Locating a chosen effective hole mass among crystals of space group R3m

The search concerns 12 crystals of space group R3m, and the goal is an effective hole mass of 0.426 mₑ, within 0.020 mₑ. With r2SCAN in the unnamed code, the candidates are calculated one at a time.

For every candidate the minimum direct gap is already known from earlier calculations. The table below collects these values.

| candidate | minimum direct gap (eV) |
|---|---|
| Al2GaInBN5 | 1.47 |
| Al4P3N | 0.87 |
| ZnBiAsSe | 0.56 |
| ZnAlSbSe | 0.59 |
| Ca2Zn3Te3Se2 | 0.99 |
| ZnBe3Te2S2 | 2.14 |
| ScZnTlO4 | 1.42 |
| Zn2CdHgSe4 | 0.52 |
| ZnS | 2.73 |
| B4P3N | 1.14 |
| AlGa4As5 | 1.13 |
| InBN2 | 1.17 |

For crystals of space group R3m, earlier results link a larger minimum direct gap to a larger effective hole mass in most cases. The choice of the next candidate follows this rule. We begin with ZnBiAsSe, which gives 0.307 mₑ. Below the target as it is, this result calls for a crystal with a larger minimum direct gap. The choice falls on Al4P3N, with 0.87 eV, which gives 0.407 mₑ. The search ends here. For Al4P3N the value is 0.407 mₑ, close enough to 0.426 mₑ, and two runs were made in all.